## Searching crystals of space group I4/mmm for a target basal-plane thermal expansion coefficient at 300 K

This entry looks for a basal-plane thermal expansion coefficient at 300 K of 12.9 ×10⁻⁶/K, to within 1.0 ×10⁻⁶/K, among 14 crystals of space group I4/mmm, calculating one candidate at a time with PET-OMAD-S in UPET 0.3.1. Debye temperatures for each candidate, from earlier calculations:

```
candidate	elastic Debye temperature (K)
TiMo2	369.48
TaAs2	357.46
Sc2AlN3	940.88
BaO2	340.84
TiGa3	414.48
WMo2	370.77
VAl3	660.99
Ca2Sb	283.86
Sc2GaN3	795.90
Al3Ag	308.79
YAu2	222.87
TaAl3	454.39
LuAu2	199.50
SrCu2Se2	242.00
```

Earlier results for crystals of space group I4/mmm show that those with a higher Debye temperature mostly have a smaller basal-plane thermal expansion coefficient at 300 K. This guides the choice among the candidates. Sc2GaN3 is calculated first and gives 14.2 ×10⁻⁶/K. Above target, so the next pick is Sc2AlN3, whose Debye temperature, 940.88 K, is higher. Result: 13.3 ×10⁻⁶/K. Close enough to 12.9 ×10⁻⁶/K. This crystal is the one, found after two runs.